### A search for formation energy among crystals that contain tin

Target: a formation energy of -2.0914 eV/atom, within 0.0800 eV/atom. Candidates: 9 crystals that contain tin. Method: LDA in SIESTA, one calculation per candidate.

The table below gives the known mean atomic mass of each candidate.

| candidate | structure | mean atomic mass (u) |
|---|---|---|
| MgSnO2 | P4/nmm | 43.8 |
| NiAuPdSn | P3m1 | 120.2 |
| TaWSn2S8 | P3m1 | 71.6 |
| SiSn7 | I-42m | 107.4 |
| SnSe | Cmcm | 98.8 |
| HfSn3O8 | P2/m | 55.2 |
| TiSnSe3S | Cm | 72.6 |
| Ge3Sn3Te3SeS2 | Cm | 91.7 |
| ZnAu2Sn2Pb | R3m | 150.7 |

Previous results for crystals that contain tin point to a simple pattern. Where the mean atomic mass is higher, the formation energy is mostly higher as well, and the search follows that.

First up is TaWSn2S8, which gives -0.6653 eV/atom. The result is above the target. Moving to a lower mean atomic mass, we try MgSnO2 (43.8 u), which gives -2.0808 eV/atom. That matches -2.0914 eV/atom closely enough, so this crystal is the one.